Among 11 crystals of three elements, which one reaches a minimum direct gap of 2.1 eV, within 0.2 eV? We calculate the minimum direct gap with HSE06@PBE in GPAW, candidate by candidate. The atomic positions and cells had already been relaxed with LDA. The mean atomic mass is available for all candidates:

```
candidate         mean atomic mass (u)
Ca5ZnO6 (P-3m1)                  30.15
ZrSiO4 (P-4m2)                   30.55
MgZnSe2 (P3m1)                   61.91
Pb3TeSe2 (C2/m)                 151.19
CaSnO3 (R3m)                     41.36
NaGe3P3 (Pmc2_1)                 47.69
NaAg3S2 (Fd-3m)                  68.45
ZrHf3O8 (C2/m)                   62.89
GaTlF4 (I-4m2)                   58.35
MgSiO3 (R-3)                     20.08
ZrSi5N8 (Pm)                     24.55
```

Earlier results for crystals of three elements show a trend. Those with a higher mean atomic mass mostly have a smaller minimum direct gap. We use this to guide the choice.

1. First candidate: ZrHf3O8, with a minimum direct gap of 5.8 eV.
2. Above the target, so we move to a higher mean atomic mass. Pb3TeSe2 (151.19 u) yields 0.5 eV.
3. The last result is too low. So the next candidate has a lower mean atomic mass: NaAg3S2, at 68.45 u. It gives 2.1 eV.

This crystal is the one sought. The search took three runs.